### Which biaxial strain in the (0001) plane gives Na2PdC2 (P-3m1) the wanted volume per atom

The task is to find the biaxial strain in the (0001) plane that brings the volume per atom of Na2PdC2 (P-3m1) to 18.24 Å³ within 0.07 Å³. I use PBEsol in VASP 6.6.1 for each run. The settings available to me are -2, -1, 0, +1 and +2 %, and nothing in between.

I start at 0 %, which gives 17.94 Å³. +2 % is the next setting I try, because the value is too low and stretching a crystal usually gives it more volume. It yields 18.64 Å³. From the last two points, a straight line gives roughly +0.9 %. The closest setting I can use is +1 %, and it gives 18.29 Å³. This is within the tolerance, so the search ends here after three runs.